We look for the share of Te replaced by Se that brings the band gap of Te (P3_121) to 0.44 eV, with a tolerance of 0.02 eV, using rVV10 calculations in the unnamed plane-wave code. Calculations are possible at 0, 16.7, 50, 83.3 and 100 %, but not at any setting in between.

The first calculation is made at 50 % and gives 0.27 eV. The value is too low. A second run, at 16.7 %, is needed to see which direction helps, and it gives 0.19 eV. That moved the value away from the target. We therefore try the other side, at 83.3 %, and obtain 0.44 eV. That is within the tolerance, so the search finishes after three runs.